Of 12 films with (11-20) faces, we looked for one with an electron affinity of 2.957 eV to within 0.060 eV, calculating the electron affinity with PBEsol in VASP for one candidate at a time.

From earlier calculations, the candidates had the following values of band gap:

```
candidate            crystal structure                    film  band gap (eV)
AlGa3As2P2(11-20)                  R3m                   7.9 Å          1.040
MgZn3HgS5(11-20)                   R3m                   3.9 Å          2.418
In3SbPN(11-20)                    P3m1                   8.1 Å          0.189
Zn2Cd3Se2S3(11-20)                 R3m                   8.1 Å          1.728
Ga5In3Sb2N10(11-20)                  –  8 Å, Sb at the surface          1.342
BN(11-20)                     wurtzite                   6.4 Å          3.544
InAs(11-20)                   wurtzite                   6.4 Å          0.991
Al3Ga2As3P2(11-20)                 R3m                   7.9 Å          1.050
Zn4CdSe5(11-20)                    R3m                   6.1 Å          1.803
Zn2TeSe(11-20)                    P3m1                   8.3 Å          1.939
MnZnS2(11-20)                     P3m1                   5.8 Å          0.412
MgZnNF(11-20)                    P-6m2                   3.5 Å          2.420
```

In earlier results for films with (11-20) faces, the electron affinity was mostly smaller when the band gap was larger. The candidates were chosen with this in mind. For the first candidate, InAs(11-20), the electron affinity came out as 4.255 eV. The result was above the target, so BN(11-20) came next, at a larger band gap of 3.544 eV. It gave 2.980 eV. This crystal was the one sought, which ended the search.